In this exercise I search 11 crystals that contain hafnium for a formation energy of −1.583 eV/atom, within 0.100 eV/atom, calculating one candidate at a time with PBE in GPAW 26.7.0. Before starting, I list the mean nearest-neighbour distance of the candidates, which earlier calculations have already provided.

\begin{tabular}{lr}
\hline
candidate & mean nearest-neighbour distance (Å) \\
\hline
Ba2ZrHfS6 (P-3m1) & 2.7319 \\
BaSrHf2O6 (Cmmm) & 2.2369 \\
HfTiGe2O8 (I-4) & 1.8513 \\
HfNiPb5 (P4/mmm) & 3.0061 \\
Zr2HfN3 (I4/mmm) & 2.2662 \\
HfN (NiAs type) & 2.3097 \\
Zr3HfS8 (I-42m) & 2.5201 \\
ScHfV2Al4Sb4 (C222) & 2.7879 \\
HfAl2PbO6 (Imm2) & 1.9854 \\
Hf2TaNiSi4 (Pm) & 2.4760 \\
HfTiSn2O6 (Pmm2) & 2.0140 \\
\hline
\end{tabular}

For crystals that contain hafnium, a larger mean nearest-neighbour distance has mostly gone with a higher formation energy in earlier results, and this guides my choice. My first calculation is for HfNiPb5, which gives 0.230 eV/atom. Since the value is too high, I move to Hf2TaNiSi4, whose mean nearest-neighbour distance is smaller at 2.4760 Å. The result is −0.500 eV/atom. The result is above the target. I therefore choose HfTiSn2O6, with a smaller mean nearest-neighbour distance of 2.0140 Å, and get −2.339 eV/atom. The last two results, joined by a straight line, point to a mean nearest-neighbour distance of about 2.2039 Å. I pick BaSrHf2O6, the nearest remaining candidate with 2.2369 Å, which gives −3.302 eV/atom. The result for BaSrHf2O6 moved away from the target, against the rule of thumb, so mean nearest-neighbour distance is not all that counts. I continue the search. Since the value is too low, I move to HfN, whose mean nearest-neighbour distance is larger at 2.3097 Å. The result is −1.649 eV/atom. So this crystal is the one I wanted, and I stop here.